Question: which of 11 crystals that contain gallium has a band gap of 1.22 eV, within 0.10 eV? The band gap is calculated with PBE in Quantum ESPRESSO, one candidate at a time.

The volume per atom of each candidate is known from earlier calculations and listed below.

| candidate | volume per atom (Å³) |
|---|---|
| Ga2In3As5 (Cm) | 27.2 |
| BaNaGaF6 (P312) | 16.8 |
| GaAlN2 (I-42d) | 11.2 |
| GaAg3Au3Sb (R3m) | 19.0 |
| GaInCd2O5 (P6_3/mmc) | 14.0 |
| ScGaN2 (P-6m2) | 12.5 |
| Sc3GaN4 (Pm) | 13.0 |
| GaIn7As4P4 (Pmm2) | 27.2 |
| ScAlGa2N4 (P-4m2) | 12.2 |
| MnGaNiAg (P4mm) | 14.2 |
| Ga2In2Sb3P (R3m) | 30.7 |

The choice uses a trend from earlier results for crystals that contain gallium: where the volume per atom is larger, the band gap is mostly smaller. MnGaNiAg is calculated first and gives 0.00 eV. Since the value is too low, the next candidate has a smaller volume per atom: GaAlN2, with 11.2 Å³. Result: 2.70 eV. By a straight line through the last two points, the target lies near a volume per atom of 12.8 Å³. Sc3GaN4, with 13.0 Å³, comes closest and gives 1.19 eV. This is the crystal sought, and the search stops here after three runs.